The question is at which share of Sc replaced by Al the volume per atom of Sc2O3 (R-3c) reaches 8.2 Å³, within 0.2 Å³, and rigid-ion Morse calculations in LAMMPS are used to find it. Only 0, 25, 50, 75 and 100 % are available as settings for the runs.

The first run, at 50 %, gives 10.0 Å³. That is higher than wanted. To find out in which direction to move, a second run was done at 25 %, with the result 10.9 Å³. A linear estimate from the last two results points to roughly 100 %. Running at 100 %, the nearest setting to that, gives 8.3 Å³. That meets the target within the tolerance, so we can stop here.